# Finding the strain along [010] under uniaxial stress that gives Si5Ge3 (Cmm2) the transverse strain we want

Suppose we want the transverse strain of Si5Ge3 (Cmm2) to be −0.15 %, give or take 0.03 %. What strain along [010] under uniaxial stress is needed? Calculations with PBEsol, using GPAW, will tell us. Runs are possible at -1.6, -0.8, +0.8 and +1.6 %, and at no other settings in between or beyond these.

We begin at −0.8 %, which gives 0.17 %. At the moment the value is too high. It helps to recall that a crystal that is stretched in one direction usually shrinks across it. Following this, we choose +1.6 %, and the result is −0.35 %. A linear estimate from the last two runs points to about +0.68 %. The nearest setting we can use is +0.8 %, and it gives −0.17 %. That is close enough to the target of −0.15 %, and we can stop.